The lattice parameter a of Al2Ga4AsP5 (Cm) is to be brought to 14.67 Å, within 0.01 Å, by adjusting the share of Ga replaced by Sn. All runs use SevenNet-0 in SevenNet 0.13.0. The admissible settings are limited to 0, 8.33, 12.5 and 25 %.

The search begins at 12.5 %, which gives 14.58 Å. The value falls short of the target, and one run alone does not indicate the direction of change. A second run at 8.33 % yields 14.56 Å.

A linear estimate from the last two results places the target near 31.3 %. At 25 %, the closest setting available, the value is 14.68 Å. With this result inside the tolerance, the search stops.